Finding the share of Te replaced by S that gives Mg3CdTe3Se (Pmm2) a set longitudinal speed of sound

For Mg3CdTe3Se (Pmm2), the share of Te replaced by S that gives a longitudinal speed of sound of 5.18 km/s, within 0.07 km/s, is sought with PET-MAD-S 1.6 calculations in UPET. Runs can be made at 0, 33.3, 66.7 and 100 % and at no other settings.

At 33.3 %, the result is 4.08 km/s. One run cannot tell which way raises the value. A run at 0 % gives 3.67 km/s. The change moved the result away from the target. At 66.7 %, on the opposite side, it is 4.55 km/s. Going further in the same direction, to 100 %, gives 5.14 km/s. That meets the target of 5.18 km/s within tolerance. The search stops here, after four runs.